## Volume per atom of Ta2W2C3N (Fmm2) versus biaxial strain in the (001) plane: search for a target value

The volume per atom of Ta2W2C3N (Fmm2) should reach 10.622 Å³, within 0.030 Å³. The biaxial strain in the (001) plane needed for this is found by PET-MAD-S 1.6 calculations in UPET. Runs can be made at -4.5, -3, -1.5 and 0 % and at no other settings.

We start at 0 % and obtain 10.843 Å³. The value so far is too high. Since stretching a crystal usually gives it more volume, the next setting is -3 %, which gives 10.391 Å³. Fitting a straight line to the last two runs puts the target near -1.5 %. At -1.5 %, the nearest available setting, the result is 10.624 Å³. The result meets the target of 10.622 Å³ within tolerance, so the search stops here, after three runs.